The question: which of 10 crystals that contain indium has a shear modulus of 22.5 GPa, within 4.0 GPa? The shear modulus is calculated with MACE-MPA-0 in MACE, one candidate at a time.

The following table lists the mean nearest-neighbour distance of the candidates. All values come from earlier calculations.

\begin{tabular}{lr}
\hline
candidate & mean nearest-neighbour distance (Å) \\
\hline
Ga3InAs4 (P-43m) & 2.5269 \\
AlGa2In2N5 (R-3m) & 2.1696 \\
In3Ag2 (P-3m1) & 2.8856 \\
YSc2In2N5 (R-3m) & 2.3290 \\
Al3InO6 (R3) & 1.9084 \\
InAuPdSn (P3m1) & 2.7827 \\
Sc2InCo (P4/mmm) & 2.8276 \\
ScInO3 (P-3m1) & 2.1465 \\
In2CO (P4/mmm) & 2.3123 \\
YScIn2N4 (P2/m) & 2.3278 \\
\hline
\end{tabular}

Earlier results on crystals that contain indium help here. Where the mean nearest-neighbour distance is larger, the shear modulus is mostly lower. The next candidate is chosen on this basis.

The first candidate is AlGa2In2N5. Its shear modulus comes out as 106.8 GPa. The result is too high. In3Ag2 has a larger mean nearest-neighbour distance, namely 2.8856 Å. It comes out at 5.5 GPa. Linear estimate from the last two results: mean nearest-neighbour distance about 2.7654 Å. Closest remaining candidate InAuPdSn (2.7827 Å) gives 18.9 GPa. This crystal is the one sought. The search took three runs.